Mean nearest-neighbour distance of CdZnS2 (P-4m2) as a function of biaxial strain in the (001) plane

Using UPET 0.3.1 with PET-OMAD-S+D3(BJ), runs for CdZnS2 (P-4m2) at different values of biaxial strain in the (001) plane are made until the mean nearest-neighbour distance comes within 0.001 Å of 2.365 Å. Only -2.4, -1.2, 0, +1.2 and +2.4 % are available as settings for the runs.

The search starts at 0 %, which gives 2.358 Å.
Because stretching a crystal usually moves its atoms apart, a value that is too low means stepping toward +1.2 %. Result: 2.365 Å.
Close enough to 2.365 Å. Done after two runs.